This search asks which of 9 crystals of space group I4mm reaches a minimum direct gap of 0.98 eV, within 0.10 eV. We use HSE06 in VASP and calculate one candidate at a time. Before these calculations, the structures had been relaxed with another method, PBE.

To guide the search, we can use the mean atomic mass of each candidate, which is already known and given in the table.

<table>
<tr><th>candidate</th><th>mean atomic mass (u)</th></tr>
<tr><td>Cs5Sr2BiSb2</td><td>129.2</td></tr>
<tr><td>Na6PbO5</td><td>35.4</td></tr>
<tr><td>TaNbO5</td><td>50.6</td></tr>
<tr><td>ScBiTeO2</td><td>82.7</td></tr>
<tr><td>Ba4ZrHf2TiO12</td><td>61.9</td></tr>
<tr><td>TiWO5</td><td>44.5</td></tr>
<tr><td>Sn2Pb3Te3Se2</td><td>140.0</td></tr>
<tr><td>BaTi2SnO6</td><td>44.8</td></tr>
<tr><td>TaSbO5</td><td>54.7</td></tr>
</table>

To choose among the candidates, we relied on a trend seen in earlier results for crystals of space group I4mm: a higher mean atomic mass mostly goes with a smaller minimum direct gap. The first candidate is TaSbO5, and its minimum direct gap comes out as 3.63 eV. That is too high. The next candidate should have a higher mean atomic mass, so we choose Sn2Pb3Te3Se2, with 140.0 u, and obtain 0.46 eV. Drawing a straight line through the last two results, we expect the target near a mean atomic mass of 126.0 u. The closest remaining candidate is Cs5Sr2BiSb2 (129.2 u), which yields 0.66 eV. We need to bring the value up, so the next crystal should have a lower mean atomic mass. We pick ScBiTeO2 (82.7 u) and get 2.20 eV. In all, four runs were made. Read together with the rule behind the search, their results put the mean atomic mass of the wanted crystal between 82.7 u and 129.2 u. No remaining candidate has a mean atomic mass in that range, so the search ends without a result. The closest was Cs5Sr2BiSb2, at 0.66 eV.